**Al2Ru (Fddd): setting the minimum optical phonon frequency by varying the pressure**

The question is at which pressure the minimum optical phonon frequency of Al2Ru (Fddd) reaches 144.7 cm⁻¹, within 0.6 cm⁻¹. This is answered by calculations with PBEsol in VASP. It should be kept in mind that calculations are possible at 0, 2, 4 and 8 GPa and at no other settings.

Starting at 2 GPa, the result is 136.2 cm⁻¹. As the result is too low and the direction is not yet clear from one point, 0 GPa was tried as well. This gives 133.0 cm⁻¹. A straight line through the last two runs reaches the target at about 7.3 GPa. The nearest available setting is 8 GPa, which gives 144.6 cm⁻¹. This falls within the tolerance, so the search is complete after three runs.